The problem is to find which of 14 crystals that contain gallium has a transverse speed of sound of 3.79 km/s, within 0.07 km/s. The transverse speed of sound is calculated with PET-OMat-S in UPET 0.3.1, for one candidate at a time.

The table below lists the volume per atom of the candidates, as obtained in earlier calculations.

```json
[
  {"candidate": "Al3GaSbAs3", "structure": "Imm2", "volume per atom (Å³)": 25.203},
  {"candidate": "AlGa3Sb2P6", "structure": "P1", "volume per atom (Å³)": 22.244},
  {"candidate": "Al2Ga2Sb3P", "structure": "Cmm2", "volume per atom (Å³)": 27.608},
  {"candidate": "Lu2Ga8Cu", "structure": "P4/mmm", "volume per atom (Å³)": 18.323},
  {"candidate": "ScAlGa3InN6", "structure": "R3", "volume per atom (Å³)": 12.669},
  {"candidate": "ThGa", "structure": "Cmcm", "volume per atom (Å³)": 25.883},
  {"candidate": "Al3Ga2As3N2", "structure": "Cm", "volume per atom (Å³)": 17.836},
  {"candidate": "Al3GaIn2Sb2As4", "structure": "Cm", "volume per atom (Å³)": 27.558},
  {"candidate": "AlGaIrRu", "structure": "P4mm", "volume per atom (Å³)": 13.789},
  {"candidate": "AlGaIn2AsP3", "structure": "Pmm2", "volume per atom (Å³)": 24.183},
  {"candidate": "AlGa5As4P2", "structure": "P1", "volume per atom (Å³)": 22.742},
  {"candidate": "GaIn2AsN2", "structure": "P3m1", "volume per atom (Å³)": 18.326},
  {"candidate": "YAlGaN3", "structure": "Cc", "volume per atom (Å³)": 13.068},
  {"candidate": "BaZn3Ga", "structure": "I4mm", "volume per atom (Å³)": 22.764}
]
```

Since earlier results for crystals that contain gallium show that a larger volume per atom mostly accompanies a lower transverse speed of sound, we let the volume per atom guide the choice. The first candidate is AlGaIn2AsP3. Its transverse speed of sound comes out as 2.91 km/s. The value lies below the target, which points to a crystal with a smaller volume per atom. For Al3Ga2As3N2, with 17.836 Å³, the result is 3.43 km/s. Joining the last two results by a straight line, we expect the target at a volume per atom of roughly 13.442 Å³. Among the candidates left, AlGaIrRu (13.789 Å³) is nearest, and its result is 2.97 km/s. The result for AlGaIrRu does not follow the expected tendency, moving away from the target. We conclude that the volume per atom is not all that counts and carry on. As the result is too low, we proceed to ScAlGa3InN6, whose volume per atom of 12.669 Å³ is smaller. The calculation gives 3.82 km/s. This crystal is therefore the one sought, and the search ends here.